### Tuning the electron affinity of ZnHgSeS (P3m1) by changing the thickness of a film with (11-20) faces

Here we want to know what thickness of a film with (11-20) faces brings the electron affinity of ZnHgSeS (P3m1) to 3.9 eV, within a tolerance of 0.1 eV. Each step is a calculation with PBEsol using VASP. Keep in mind that runs can only be done at the following settings: 4, 6.1, 8.1 and 10.1 Å.

At 8.1 Å, the first run comes out at 4.4 eV. Too high so far. One run is not enough to tell the direction, so the next calculation is at 10.1 Å, giving 4.5 eV.

The result got worse, which means the direction was wrong. A run at 4 Å, on the other side, gives 3.8 eV. Here the result matches the target of 3.9 eV within the tolerance, and the search ends.